## Finding the strain along [001] under uniaxial stress that gives Ca2SnO4 (Pbam) its desired band gap

Calculations with r2SCAN, performed in the unnamed code, are used to locate the strain along [001] under uniaxial stress at which Ca2SnO4 (Pbam) has a band gap of 3.56 eV, within 0.01 eV. Calculations are available only at the following settings: -1.5, -1, -0.5 and 0 %.

At 0 %, the starting point, the calculation returns 3.52 eV. Since the first run already used an extreme setting and its result came out too low, there was no choice about the direction of the next step. That step was -1 %, with a result of 3.59 eV. On a linear estimate from the last two runs, the target lies near -0.57 %. The nearest setting on offer is -0.5 %, with a result of 3.56 eV. That is close enough to the target of 3.56 eV, so the search stops after three runs.